Selecting from crystals that contain tantalum by Debye temperature

Which of 13 crystals that contain tantalum reaches a Debye temperature of 624.3 K, within 20.0 K? We answer this with MACE-MPA-0 in MACE, calculating one candidate at a time. Earlier calculations supply these values of the volume per atom for the candidates:

```
candidate            volume per atom (Å³)
TaNbC2 (C2/m)                      11.318
TaFe3 (Fm-3m)                      12.993
LuTa2AlO8 (P2)                     11.552
Hf2Ta3C5 (I4/mmm)                  11.643
Hf2TaC2N (P-3m1)                   11.684
SrTaZn4Sb4 (P2/m)                  23.025
Li2TaNbO6 (Pmm2)                   12.998
K2TaSbO6 (Fm-3m)                   13.039
Ta3Nb3B4C2 (P-3m1)                 11.915
Ta4FeTe4Se4 (F-43m)                24.933
CsLiTa2O6 (Fm-3m)                  13.371
Zr6HfTaSi8 (Pm)                    17.216
Ta2Al3Cu (R-3m)                    15.008
```

This trend holds for crystals that contain tantalum in earlier results: as the volume per atom gets larger, the Debye temperature mostly gets lower. It guides which candidate comes next. We start with Ta4FeTe4Se4, whose Debye temperature comes out as 211.0 K. Too low, so we choose Ta3Nb3B4C2, whose volume per atom is smaller at 11.915 Å³. Its result is 618.1 K. That matches the target of 624.3 K within the tolerance, and the search ends after two runs.